This part of the data set asks at which pressure the lattice parameter a of ZnHgSeS (P3m1) reaches 4.0744 Å, within 0.0020 Å. The answer comes from calculations with r2SCAN in VASP 6.6.1. Within this data set, results can only be looked up at 0, 0.5, 1 and 1.5 GPa.

The first run, at 0 GPa, gives 4.0867 Å. The current value is too high, and pressure usually shortens the lattice parameters. The search therefore moves to 1 GPa, which gives 4.0629 Å.

The last two runs define a straight line that meets the target at about 0.52 GPa. The nearest setting available is 0.5 GPa, where the calculation gives 4.0747 Å. That lies close enough to the target of 4.0744 Å, so no further runs are needed.